Our goal here: a volume per atom of 9.76 Å³ for Hf2SiGeO8 (I-4), within 0.02 Å³, by choosing the right pressure. All runs are done with MACE-MPA-0 in MACE 0.3.16. Runs can only be done at the following settings: 0, 3, 6 and 12 GPa.

At 0 GPa, our first calculation gives 10.25 Å³.

We know that pressure lowers the volume per atom. With the current value too high, that points towards 6 GPa, and the run there gives 10.00 Å³.

The linear estimate from the last two runs is about 11.8 GPa. At 12 GPa, the nearest available setting, we get 9.77 Å³.

This value is close enough to the target, and we stop after three runs.